## A search among crystals of space group P3m1 for a given maximum zone-centre phonon frequency without LO shift

The aim is to identify, among 12 crystals of space group P3m1, one with a maximum zone-centre phonon frequency without LO shift of 815.43 cm⁻¹ within 20.00 cm⁻¹. The candidates are calculated one after the other with GFN1-xTB in tblite 0.8.0. From earlier calculations, the volume per atom is known for each of the candidates. The table below gives these values.

```
candidate   volume per atom (Å³)
GaInAsP3                   22.68
SiGe5                      23.94
Si7GeSnC7                  12.61
Ga3In3AsP5                 24.38
Nb2Mo2SeS7                 17.21
NbSi3Ge2C2                 15.31
Ti7SiC8                    11.31
HfSi3C4                    12.53
Ga5InSbAs5                 25.01
In6SbP5                    27.69
Si4GeSn                    23.86
Al2GaAs3                   22.43
```

Earlier results for crystals of space group P3m1 show that those with a larger volume per atom mostly have a lower maximum zone-centre phonon frequency without LO shift. This is used to guide the choice of candidates.

The first candidate is Al2GaAs3, for which a maximum zone-centre phonon frequency without LO shift of 348.50 cm⁻¹ is obtained.

This result is too low, so a crystal with a smaller volume per atom is taken next: Ti7SiC8, with a volume per atom of 11.31 Å³. It gives 810.67 cm⁻¹.

This crystal is therefore the one that was sought, and the search ends.